Calculations with PBEsol in VASP are used to find the pressure at which the density of InBSbP (R3m) comes to 5.727 g/cm³, allowing a deviation of 0.020 g/cm³. Calculations can be performed only at the following settings: 0, 1.5, 3 and 6 GPa.

At 0 GPa, the starting point, the result is 5.365 g/cm³. At this stage the result is too low. It is known that pressure raises the density, and the search therefore moves to 1.5 GPa, where the value is 5.466 g/cm³. According to a straight line through the last two points, the target lies at about 5.4 GPa. Of the available settings, 6 GPa is nearest. It yields 5.739 g/cm³. This result agrees with the target of 5.727 g/cm³ within the tolerance, and the search ends after three runs.